Among 11 crystals of three elements, one with a Debye temperature of 867 K, within 10 K, was sought. Each candidate was calculated in turn with MACE-MPA-0 in MACE. Known values of mean atomic mass for the candidates are listed below.

| candidate | structure | mean atomic mass (u) |
|---|---|---|
| Ga5P4N | R3m | 48.7 |
| Ga2PN | Pmn2_1 | 46.1 |
| HfTi5N6 | C2/m | 41.8 |
| Ba3PN | Pm-3m | 91.4 |
| YAl5N6 | C2/m | 25.7 |
| NiPtRh6 | P-6m2 | 108.9 |
| Ge3N2O3 | Cmc2_1 | 36.7 |
| ZrAlNi2 | P6_3/mmc | 58.9 |
| AlCuO2 | R3m | 30.6 |
| AlWN2 | P3m1 | 59.7 |
| MgGe2O5 | P-1 | 31.2 |

In earlier results for crystals of three elements, those with a higher mean atomic mass mostly had a lower Debye temperature, and this trend guided the search. The first candidate was HfTi5N6, with a Debye temperature of 713 K. This was too low, so a crystal with a lower mean atomic mass came next: YAl5N6, with a mean atomic mass of 25.7 u. It gave 868 K. The search ended here, since this crystal was the one being looked for.